The question is at which pressure the maximum zone-centre phonon frequency without LO shift of NbN (rock salt) reaches 422.45 cm⁻¹. A tolerance of 2.00 cm⁻¹ is allowed. Calculations with PBE in Quantum ESPRESSO answer it. The available settings are 0, 4, 8 and 12 GPa. No others can be used.

The search begins at 0 GPa. This gives 375.74 cm⁻¹. An extreme setting was tried first. The value there is too low. Only one direction is left open. Setting 4 GPa is run next. It yields 391.97 cm⁻¹.

Draw a straight line through the last two points. It meets the target near 11.5 GPa. At 12 GPa, the closest setting, we get 421.60 cm⁻¹. This matches the target of 422.45 cm⁻¹ within the tolerance. The search ends after three runs.